GaB4P5 (Cm) with the biaxial strain in the (001) plane varied to match a required minimum direct gap

For GaB4P5 (Cm), the question was which biaxial strain in the (001) plane would bring the minimum direct gap to 0.732 eV, within 0.004 eV. Runs with PBE+D3(BJ) in GPAW 26.7.0 were made to settle it. We took the crystal structures as previously relaxed with PBEsol. Only -1.2, 0, +1.2 and +2.4 % were open to calculation, so the answer had to be chosen from among these values.

At 0 %, the first calculation gave 0.714 eV. Too low, but one run alone did not reveal which way to move. A run at -1.2 % followed and gave 0.672 eV.

The last step went the wrong way, so the next run was made on the other side, at +1.2 %. It gave 0.732 eV. This fell within the tolerance, so the search was complete after three runs.